### Locating a chosen elastic constant C44 among crystals of the CsCl type

The goal is a crystal with an elastic constant C44 of 65.5 GPa, within 2.0 GPa. The candidates are 9 crystals of the CsCl type. We compute them one after another with SevenNet-0 in SevenNet. Earlier calculations give the formation energy of each candidate, as listed below.

| candidate | formation energy (eV/atom) |
|---|---|
| AlRh | -1.112 |
| LiMg | -0.053 |
| CdAg | -0.049 |
| AlCo | -0.637 |
| AlIr | -0.950 |
| ZnAg | -0.053 |
| ZrRu | -0.620 |
| NaAg | -0.005 |
| HfRu | -0.786 |

Among crystals of the CsCl type, those with a higher formation energy mostly have a lower elastic constant C44, according to earlier results. The search uses this trend.

1. We start with AlIr, which gives 45.7 GPa.
2. The result undershoots. A lower formation energy should help, so we take AlRh (-1.112 eV/atom). It returns 66.0 GPa.

The target, 65.5 GPa, is thus met by this crystal. In total the search took two runs.